### Selection of a crystal from crystals that contain boron by its minimum direct gap

A crystal with a minimum direct gap of 8.306 eV, to within 0.100 eV, is to be found among 9 crystals that contain boron. Each candidate is calculated in turn with WC in PySCF. Prior to these calculations, all structures were relaxed with PBEsol. Below, the mean atomic mass, already known for every candidate, is listed.

| candidate | structure | mean atomic mass (u) |
|---|---|---|
| AlBN2 | P-4m2 | 16.5 |
| InB5As6 | Cm | 51.5 |
| InBN2 | P-4m2 | 38.4 |
| BP | wurtzite | 20.9 |
| Ga2B2PN3 | P3m1 | 29.3 |
| BAs | zinc blende | 42.9 |
| BP | zinc blende | 20.9 |
| BN | wurtzite | 12.4 |
| Al2B2PN3 | P3m1 | 18.6 |

Among crystals that contain boron, a higher mean atomic mass has mostly been found together with a smaller minimum direct gap in earlier results, and the selection was guided accordingly.

Ga2B2PN3 is calculated first. A minimum direct gap of 0.794 eV is obtained.

The last value lies below the target. Moving to a lower mean atomic mass, BN (12.4 u) is calculated, and 8.251 eV is obtained.

The target of 8.306 eV is matched within the tolerance by this crystal, and the search was closed after two runs.